We want to find the biaxial strain in the (0001) plane at which SiC4 (R3m) has a volume per atom of 7.70 Å³, with a tolerance of 0.03 Å³. To do this, we run MACE-MPA-0 calculations in MACE 0.3.16 at several settings. Only a fixed set of settings is available for the runs, namely -2, -1, 0, +1 and +2 %.

We begin at -2 % and obtain 7.32 Å³. The result so far is too low. Since stretching a crystal usually gives it more volume, the next setting should lie on the side that corrects this, so we ran 0 %, which gave 7.57 Å³. Drawing a straight line through the last two results, we expect the target near +1.0 %. We take the closest setting we can, +1 %, and get 7.70 Å³. This meets the target within the tolerance, and the search stops here. All together, three runs were made.